The biaxial strain in the (001) plane is sought at which SrTiO3 (cubic perovskite) has a strain normal to the plane of 0.5 %, to within 0.1 %. The strain normal to the plane is calculated with PBE using VASP 6.6.1. Calculations are available only at the following settings: -1.6, -0.8, +0.8 and +1.6 %.

At +1.6 %, the first run yields -0.9 %. It is known that a crystal that is stretched in a plane usually gets thinner across it. As the value was too low, the search moved to +0.8 %, and the result was -0.5 %. Not far enough yet, though in the right direction. At -1.6 %, further along, the result is 1.1 %. Linear estimation from the last two runs places the target near -0.70 %. The closest available setting, -0.8 %, gives 0.5 %. The deviation from the target is within the tolerance. The search therefore ends.